To find which of 9 films with (10-10) faces reaches an electron affinity of 3.367 eV within 0.100 eV, the electron affinity is calculated for one candidate after another with PBE0@PBE in GPAW. The crystal structures had been relaxed beforehand with PBEsol.

Candidates and their band gap, from prior calculations:

\begin{tabular}{lrrr}
\hline
candidate & crystal structure & film & band gap (eV) \\
\hline
GaP(10-10) & wurtzite & 13.3 Å & 2.710 \\
MgZnO2(10-10) & R-3m & 4.3 Å & 3.295 \\
YF3(10-10) & P-3m1 & 17.0 Å & 10.204 \\
Zn2SeS(10-10) & P6\_3mc & 13.4 Å & 3.399 \\
SiC(10-10) & wurtzite & 10.7 Å, H-capped & 4.359 \\
Ga2SbP(10-10) & – & 8 Å, P at the surface & 1.903 \\
SnO2(10-10) & P3\_121 & 10.6 Å & 3.571 \\
AlInO3(10-10) & P6\_3/mmc & 11.3 Å & 3.679 \\
GaAs(10-10) & wurtzite & 6.9 Å & 2.369 \\
\hline
\end{tabular}

For films with (10-10) faces, previous results link a larger band gap to a smaller electron affinity in most cases, which informs the next choice.

1. The first candidate is MgZnO2(10-10), with a calculated electron affinity of 2.623 eV.
2. This is too low, so the next candidate has a smaller band gap: GaAs(10-10), with 2.369 eV. It gives 3.305 eV.

This crystal meets the criterion, so no further candidates are checked.